Which pressure gives Ga2BP3 (Imm2) a minimum direct gap of 0.740 eV? The tolerance is 0.020 eV. Runs with PBEsol in VASP 6.6.1 settle this. The permitted settings are 0, 5, 10 and 20 GPa. Runs at other settings are not possible.

A first calculation at 0 GPa yields 1.035 eV.

The opening run used the extreme setting at one end. Its value lay above the target. The remaining candidates all lie on one side of it. Of these, 10 GPa comes next. It yields 0.874 eV.

The last two runs define a straight line. It meets the target at about 18.3 GPa. At 20 GPa, the nearest setting, the value is 0.727 eV.

The result matches the target of 0.740 eV within the tolerance. The search stops after three runs.